Searching crystals that contain gallium for a chosen minimum direct gap

The question is which of 11 crystals that contain gallium has a minimum direct gap of 0.95 eV, within 0.06 eV. We calculate the minimum direct gap with HSE06 in VASP, one candidate at a time. Just so it's clear, the relaxation of the structures was done earlier, with PBEsol. We start with the mean atomic mass, which is known for all of them.

| candidate | mean atomic mass (u) |
|---|---|
| Y7GaN8 (P-6m2) | 50.26 |
| CaGaGeH (P3m1) | 45.86 |
| AlGa3In2As6 (P31m) | 76.28 |
| Ga2InN3 (P3m1) | 49.38 |
| YAl2GaN4 (P-42m) | 33.58 |
| Ga4SbAs2P (Pmm2) | 72.68 |
| Ga4InSb5 (I-4m2) | 100.25 |
| Al4GaAs5 (I-4) | 55.23 |
| Al2GaAs3 (P3m1) | 58.08 |
| YGaN2 (P-3m1) | 46.66 |
| Ga2InAs3 (I-4m2) | 79.84 |

The choice is guided by earlier results for crystals that contain gallium, in which a higher mean atomic mass mostly came with a smaller minimum direct gap. We start with Ga4SbAs2P, and its minimum direct gap comes out at 1.12 eV. We're over the target, so the next candidate should have a higher mean atomic mass. AlGa3In2As6 has 76.28 u, and it comes out at 0.92 eV. That meets the target of 0.95 eV within the tolerance, so this crystal is the answer. The search took two runs.